Tuning the band gap of SnPbO2 (single layer) by share of O replaced by S

The aim here is a band gap of 2.4 eV for SnPbO2 (single layer), accurate to 0.1 eV, and the setting to vary is the share of O replaced by S. All runs use PBEsol in VASP. The geometry of each crystal comes from an earlier relaxation with PBE. We should keep in mind that runs can only be made at the following settings: 0, 25, 75 and 100 %.

The first calculation is done at 75 %. It gives 1.7 eV.

We are too low, but one run does not show which direction raises the value. A second run at 0 % gives 2.4 eV.

That lies within the tolerance of the target, so the search ends here.